# Tuning the volume per atom of SiGe4Sn3 (Cm) by strain along [010] under uniaxial stress

We search for the strain along [010] under uniaxial stress that brings the volume per atom of SiGe4Sn3 (Cm) to 27.00 Å³. The tolerance is 0.01 Å³. All runs use PET-MAD-S 1.6 in UPET. Calculations can be done for -2.25, -1.5, -0.75 and 0 % and for no other setting.

At -0.75 %, the first run yields 27.10 Å³.

So far the result is too high. Since stretching a crystal usually gives it more volume, the next run uses -2.25 %. The result is 26.91 Å³.

A straight line through the two latest points suggests -1.54 %. Running at -1.5 %, as close as the settings allow, gives 27.00 Å³.

This is close enough to the target of 27.00 Å³. The search is complete.